We sought the shear strain between [100] and [001] at which Mg2ZnGeS4 (P4mm) had a mean nearest-neighbour distance of 2.5549 Å, within 0.0004 Å, and answered the question with PET-OMAD-S in UPET 0.3.1. No settings other than 0, +1.5, +3 and +4.5 % could be used for the runs.

Starting at 0 %, the calculation gave 2.5578 Å.

The first run used the extreme setting at one end of the available range, and its value was already too high. Only settings on one side of it could therefore bring the value down, and the next run used +1.5 %, which gave 2.5571 Å.

The previous step had fallen short of the target while going in the right direction, so +4.5 % was taken next. It gave 2.5495 Å.

By a linear estimate through the last two points, the target lay at about +2.4 %. At +3 %, the nearest setting that could be used, the result was 2.5549 Å.

It fell within the tolerance, so the search stopped at this point.